The aim was a volume per atom of 21.28 Å³ for Si8GeSn (R3m), with a tolerance of 0.03 Å³, reached by varying the biaxial strain in the (0001) plane. All runs were done in UPET 0.3.1 at the PET-OMAD-S level. Runs were available for -0.75, 0, +0.75 and +1.5 %, and only for these.

Starting at 0 %, the calculation returned 21.51 Å³.

The value so far was too high. Because stretching a crystal usually gives it more volume, the next run used −0.75 %, which gave 21.28 Å³. Since this met the target within the tolerance, the search was complete after two runs.